**Finding the share of Cl replaced by Br at which Ca2AsCl (P3m1) attains a chosen mean nearest-neighbour distance**

At what share of Cl replaced by Br does Ca2AsCl (P3m1) reach a mean nearest-neighbour distance of 2.894 Å, within 0.006 Å? I addressed this with a series of PBE calculations in SIESTA. Calculations can be carried out only at the following settings: 0, 33.3, 66.7 and 100 %.

The initial calculation at 100 % resulted in 2.906 Å.

Starting from an extreme setting gave a value that was too high. With every remaining setting on one side, 33.3 % was tried next, and the result was 2.841 Å.

Since the results at 33.3 % and 100 % bracket the target, I chose 66.7 %, which lies between them. It gave 2.875 Å.

For the adjacent settings 66.7 % and 100 %, the results enclose 2.894 Å but remain outside the tolerance. I found the closest agreement for 100 %, with 2.906 Å. Linear interpolation between 66.7 % and 100 % suggests that the target corresponds to about 87 %.